**Setting the biaxial strain in the (001) plane to obtain a target band gap for ZrSO (P4/nmm)**

The task is to find the biaxial strain in the (001) plane at which ZrSO (P4/nmm) has a band gap of 1.256 eV, to within 0.010 eV, using calculations with r2SCAN in Quantum ESPRESSO. The crystal structures used here had been relaxed beforehand with PBE. The set of possible settings is fixed: runs can be made at -1.5, -0.75, 0, +0.75 and +1.5 %, but not at any other value.

As a starting point we take 0 %, and the result is 1.202 eV. That is below the target, but one point is not enough to know in which direction to move. A second run at +1.5 % gives 1.314 eV. If we draw a straight line through the two most recent results, it meets the target near +0.72 %. We therefore run at +0.75 %, the closest setting we can use, and get 1.259 eV. The result is within the accepted tolerance, so we can stop.